### Tuning the volume per atom of ScAl4InN6 (Cm) by biaxial strain in the (010) plane

The aim of this search is to find the biaxial strain in the (010) plane at which the volume per atom of ScAl4InN6 (Cm) reaches 11.810 Å³, within 0.020 Å³. Each setting is checked by a calculation with PBEsol in VASP. The available settings are -1.5, -0.75, 0, +0.75 and +1.5 %, and runs at any other setting are not possible.

The initial run is made at 0 % and returns 11.711 Å³. It is known that stretching a crystal usually gives it more volume. With the value so far too low, the workflow continues on the side this indicates and calculates +0.75 %, which yields 11.818 Å³.

This meets the target within the allowed tolerance, and the search ends with two runs in total. Interpolation between the runs gives about +0.694 % as the setting for exactly 11.810 Å³.